Using vdW-DF-cx in SIESTA, the band gap is calculated for candidates from a set of 8 crystals of space group P-4m2, one after another, until one reaches 0.82 eV within 0.08 eV. The atomic positions and cell shapes were optimized in advance with another method, PBE.

The mean atomic mass of each candidate is already known and is listed in the table below.

<table>
<tr><th>candidate</th><th>mean atomic mass (u)</th></tr>
<tr><td>Zr3HfS8</td><td>59</td></tr>
<tr><td>ZrHf3S8</td><td>74</td></tr>
<tr><td>Zr3HfO8</td><td>48</td></tr>
<tr><td>LuTaO4</td><td>70</td></tr>
<tr><td>Hf3TiS8</td><td>70</td></tr>
<tr><td>Nb6AuIr</td><td>118</td></tr>
<tr><td>La5Y3H8O8</td><td>46</td></tr>
<tr><td>Zr3HfSe8</td><td>90</td></tr>
</table>

In earlier results for crystals of space group P-4m2, those with a higher mean atomic mass mostly had a smaller band gap. The search relies on this trend when choosing candidates. The calculation for Zr3HfSe8, the first candidate, gives 0.41 eV. Because the last result is too low, the search moves to a crystal with a lower mean atomic mass, namely ZrHf3S8 (74 u). The result is 0.64 eV. A straight line fitted to the previous two results reaches the target at a mean atomic mass of about 61 u. Of those not yet calculated, Zr3HfS8 (59 u) comes nearest and yields 0.78 eV. This crystal meets the target of 0.82 eV within the tolerance, and the search ends after three runs.